## Finding the biaxial strain in the (100) plane at which Si2GeN4 (Pm) reaches a target minimum direct gap

The question is at which biaxial strain in the (100) plane the minimum direct gap of Si2GeN4 (Pm) reaches 3.66 eV, within 0.01 eV. We answer it with PBE calculations in Quantum ESPRESSO 7.5. The settings we can actually compute are -1.5, -0.75, 0, +0.75 and +1.5 %, and no others.

Run one, at 0 %: 3.56 eV. This is below the target, and one run is not enough to know which way to move. At +1.5 % the result is 3.38 eV.

The linear estimate from the last two runs is about −0.83 %. The nearest setting we can use is −0.75 %: 3.62 eV. Right direction, too short a step. At −1.5 %, further on, we get 3.66 eV. That is inside the tolerance. No further runs are needed.

All the runs so far appear below, from first to last.

| strain (%) | minimum direct gap (eV) |
|---|---|
| 0 | 3.56 |
| 1.5 | 3.38 |
| −0.75 | 3.62 |
| −1.5 | 3.66 |